Here the question is which of 14 crystals of space group C2/m gives a Young's modulus of 274.03 GPa. A deviation of 10.00 GPa is allowed. The Young's modulus is calculated candidate by candidate, using PET-OMAD-S in UPET.

Earlier calculations give the formation energy of each candidate. The table lists them.

| candidate | formation energy (eV/atom) |
|---|---|
| Y3Sc4N7 | −1.955 |
| Ti6C5 | −0.939 |
| TaAl6W | −0.224 |
| MgSn2Pb3Te6 | −0.412 |
| Ca6AlAu | −0.191 |
| Pb7SeS6 | −0.545 |
| Ca2MgC3N6 | −0.860 |
| Hf4ZnGa6Ag | −0.390 |
| Y2Sc2InN5 | −1.515 |
| LaSc6AlN8 | −1.716 |
| Ta4Nb2N3 | −1.085 |
| Au3Pd2Ir | 0.114 |
| Ba3Ge2Pb7 | −0.360 |
| Ti5Se2S2 | −1.290 |

Among crystals of space group C2/m, a higher formation energy mostly goes with a lower Young's modulus. Earlier results show this. We use it to pick the next candidate.

The first calculation is for MgSn2Pb3Te6. It gives a Young's modulus of 58.37 GPa. That is too low. So the next crystal should have a lower formation energy. The choice is LaSc6AlN8, with a formation energy of −1.716 eV/atom. It gives 275.51 GPa. This crystal meets the target of 274.03 GPa. The search is complete.